Matching a desired minimum direct gap within a set of crystals that contain hafnium

Which of 13 crystals that contain hafnium has a minimum direct gap of 1.8 eV, within 0.1 eV? To find out, we calculate the minimum direct gap of one candidate after another with GFN1-xTB in tblite. The table below gives the mean nearest-neighbour distance of the candidates, as obtained in earlier calculations.

| candidate | mean nearest-neighbour distance (Å) |
|---|---|
| HfSi2N4 (P2_1/m) | 1.791 |
| Zr2HfTiS8 (C222) | 2.459 |
| HfSi4PbN8 (Pm) | 1.790 |
| HfSi5N8 (Pm) | 1.772 |
| ZrHfSi4N8 (Pm) | 1.788 |
| HfSi3C4 (Amm2) | 1.953 |
| Zr3HfS8 (P-4m2) | 2.535 |
| HfSi2N4 (Imma) | 1.868 |
| HfSi4GeN8 (F-43m) | 1.933 |
| HfTiSi8C10 (Cm) | 1.929 |
| HfSi4C5 (Cm) | 1.944 |
| HfSi4GeN8 (I-4) | 1.780 |
| Zr3HfSe8 (I-42m) | 2.629 |

In earlier results for crystals that contain hafnium, crystals with a larger mean nearest-neighbour distance were mostly found to have a smaller minimum direct gap. This is taken into account when selecting the next candidate. We start with Zr3HfS8, which gives 0.7 eV. That is below the target, so we choose HfSi2N4 (Imma), whose mean nearest-neighbour distance of 1.868 Å is smaller. It gives 0.8 eV. Since the value is too low, the next candidate is HfSi5N8, with a smaller mean nearest-neighbour distance of 1.772 Å. Its result is 1.8 eV. This crystal therefore meets the requirement, which completes the search.